Calculations with UPET at the PET-MAD-S 1.6 level are applied to 10 crystals of space group C2/m, one at a time, to find a crystal whose maximum zone-centre phonon frequency without LO shift is 3377.2 cm⁻¹ within 20.0 cm⁻¹.

Earlier calculations provide the mean nearest-neighbour distance for every candidate, as summarised below.

```
candidate   mean nearest-neighbour distance (Å)
Zr2HfN3                                  2.2603
HfTi2C3                                  2.1863
CuInS2                                   2.5686
Ba2SiGeF12                               1.8779
ZnH8Br2N4                                1.3002
AlWS4                                    2.3125
HfTiPt2S8                                2.4274
Ba2LaNbO6                                2.1803
Mg3Al4                                   2.8933
In2Se3                                   2.6187
```

The choice of candidates was guided by earlier results for crystals of space group C2/m, in which a larger mean nearest-neighbour distance is mostly accompanied by a lower maximum zone-centre phonon frequency without LO shift.

The search starts with Ba2LaNbO6, for which the calculation gives 746.0 cm⁻¹. As the result falls short of the target, the search turns to a crystal with a smaller mean nearest-neighbour distance, namely ZnH8Br2N4 (1.3002 Å), and obtains 3376.7 cm⁻¹. This value matches the target of 3377.2 cm⁻¹ within the tolerance, so this crystal is the one sought.